Which of 13 crystals that contain tellurium has a Young's modulus of 20.5 GPa, within 2.0 GPa? I calculate the Young's modulus with PBE in VASP 6.6.1, one candidate at a time. Earlier calculations provide the mean nearest-neighbour distance for each candidate, as follows.

<table>
<tr><th>candidate</th><th>mean nearest-neighbour distance (Å)</th></tr>
<tr><td>MgCdTe2 (P3m1)</td><td>2.833</td></tr>
<tr><td>Li3TlTe3 (Pm-3m)</td><td>3.012</td></tr>
<tr><td>Cd2HgTe3 (Imm2)</td><td>2.869</td></tr>
<tr><td>ZrTeO (P2_13)</td><td>2.405</td></tr>
<tr><td>Li3SbTe4 (P-43m)</td><td>2.792</td></tr>
<tr><td>Hg2TeS (R-3m)</td><td>2.890</td></tr>
<tr><td>Tl2Te5 (I4/m)</td><td>2.963</td></tr>
<tr><td>ZnCd3TeSe3 (R3m)</td><td>2.601</td></tr>
<tr><td>Li2Te (antifluorite)</td><td>2.821</td></tr>
<tr><td>Cs2Na2TeS (P2_1/m)</td><td>3.176</td></tr>
<tr><td>Mg2ZnTe2S (P3m1)</td><td>2.603</td></tr>
<tr><td>Mg3Cd3Te2SeS3 (P31m)</td><td>2.559</td></tr>
<tr><td>Zn4HgTeSe4 (Imm2)</td><td>2.538</td></tr>
</table>

I chose candidates with this in mind: among crystals that contain tellurium, earlier results show that the Young's modulus is mostly lower where the mean nearest-neighbour distance is larger.

1. My first calculation is for Cd2HgTe3 and gives 34.1 GPa.
2. Since the value is above the target, I choose Li3TlTe3, whose mean nearest-neighbour distance is larger at 3.012 Å. Its result is 26.1 GPa.
3. A linear estimate from the last two results points to a mean nearest-neighbour distance near 3.112 Å. The closest remaining candidate is Cs2Na2TeS, at 3.176 Å, which gives 21.2 GPa.

So this crystal is the one I was looking for, found after three runs.